Finding a crystal with a chosen bulk modulus among crystals that contain lead

The question is which of 13 crystals that contain lead has a bulk modulus of 43 GPa, within 4 GPa. The bulk modulus is calculated for one candidate at a time with MACE-MPA-0 in MACE.

The table below lists one value per candidate. That value is the formation energy, taken from earlier calculations.

```
candidate    structure  formation energy (eV/atom)
SnPb2Se4          Ama2                     −0.4532
HfNbPb2O6         I4mm                     −2.3937
Li2Ta2PbO7      I4/mmm                     −2.5937
Cd2Pb3Te4Se       R-3m                     −0.4117
BaSn2PbO6        Fm-3m                     −1.9237
Li6NiPb2         P-62m                     −0.1071
Ca4SnPbO8         P2/m                     −2.4670
Si4Ge4PbC         Imm2                      0.2692
SrAg4PbO4           C2                     −0.9502
Pb6SeS5           P2/m                     −0.5472
Ba2Hf3PbO9      P4/mmm                     −3.2523
Cd3PbS4          Pm-3m                     −0.4757
Be3PbO4          P-62c                     −2.3693
```

Among crystals that contain lead, a higher formation energy mostly goes with a lower bulk modulus. This rule comes from earlier results. It is used to pick the next candidate.

The first candidate is Ca4SnPbO8. Its bulk modulus comes out as 112 GPa.

The value is too high. The search moves to a higher formation energy. For Pb6SeS5, with −0.5472 eV/atom, the result is 49 GPa.

The linear estimate from the last two results is a formation energy of roughly −0.3644 eV/atom. Cd2Pb3Te4Se, with −0.4117 eV/atom, is the closest of those left, and its result is 42 GPa.

This is the crystal sought. The search stops after three runs.